Aim: find the biaxial strain in its plane at which ZrTiSe4 (single layer) has a film height of 3.14 Å, within 0.01 Å, using PBEsol in GPAW. Calculations can be done at -1, 0, +1 and +2 % and at no other settings.

First run at 0 %: 3.20 Å. Too high. One run gives no direction, so the second is at +1 %, giving 3.17 Å. A straight line through the last two runs reaches the target at about +2.0 %. The nearest available setting, +2 %, gives 3.13 Å. With this result inside the tolerance, the search is complete.